### Finding the right share of Sr replaced by Ba for the density of Sr2SnO4 (Cmce)

The density of Sr2SnO4 (Cmce) should come to 5.73 g/cm³, within 0.05 g/cm³. The question is which share of Sr replaced by Ba achieves this, and PBEsol calculations in VASP 6.6.1 settle it. The calculations could be run only at 0, 25, 50, 75 and 100 %.

The search begins at 25 %, which gives 5.97 g/cm³. That is too high. A single run does not show which way to go, so a second run follows at 75 %. It gives 6.46 g/cm³. Following a straight line through the last two points leads to about 1 %. The nearest setting on offer is 0 %, and it yields 5.72 g/cm³. That is within the tolerance, so the search ends here.

For reference, the following table collects each run from the text in its original order.

| share replaced (%) | density (g/cm³) |
|---|---|
| 25 | 5.97 |
| 75 | 6.46 |
| 0 | 5.72 |